**Films that contain tantalum screened for density of states near the Fermi level**

Which of 12 films that contain tantalum has a density of states near the Fermi level of 0.61 states/eV per atom, within 0.03 states/eV per atom? The density of states near the Fermi level is calculated with PBE in Quantum ESPRESSO 7.5, one candidate at a time.

We start from earlier calculations of the mean nearest-neighbour distance. The table gives it for every candidate.

| candidate | crystal structure | film | mean nearest-neighbour distance (Å) |
|---|---|---|---|
| TaCo3(0001) | R-3m | 16.7 Å | 2.489 |
| TaW(110) | CsCl type | 6.9 Å | 2.776 |
| TaN(11-20) | WC type | 8.9 Å | 2.160 |
| TaAlRu2(110) | P4/mmm | 6.6 Å | 2.612 |
| TaNb(010) | Cmme | 7.0 Å | 2.807 |
| TiTaSi3Ge(100) | C2 | 4.3 Å | 2.536 |
| TiTaAlC(11-20) | R3m | 7.7 Å | 2.263 |
| TaNbCN(11-20) | P3m1 | 9.0 Å | 2.146 |
| TaWO4(010) | Cmmm | 3.6 Å | 1.983 |
| TiTa2W3(100) | P2/m | 5.6 Å | 2.615 |
| HfTaSi(110) | Fmmm | 4.5 Å | 2.660 |
| Ta3Nb2N5(11-20) | – | 7 Å, Nb at the surface | 2.154 |

We rely on a trend seen in films that contain tantalum. There, the density of states near the Fermi level is mostly higher when the mean nearest-neighbour distance is larger. The trend applies only to films that contain tantalum. TaWO4(010) is calculated first and gives 0.47 states/eV per atom. This is too low. The next candidate should have a larger mean nearest-neighbour distance. TaNbCN(11-20), at 2.146 Å, gives 0.60 states/eV per atom. This is within the tolerance. The search is complete.